Calculations with PBEsol in VASP were used to locate the biaxial strain in the (001) plane at which the mean nearest-neighbour distance of Sr3ZrHf2O9 (P4/mmm) came to 2.1971 Å, within 0.0030 Å. Only the settings -3, -1.5, 0, +1.5 and +3 % were available for the calculations.

At 0 %, the initial run resulted in 2.2201 Å. The next step followed from the fact that stretching a crystal usually moves its atoms apart. Given that the value so far was too high, -1.5 % was evaluated and produced 2.1978 Å. This value fell within the tolerance, so the search was concluded after two runs.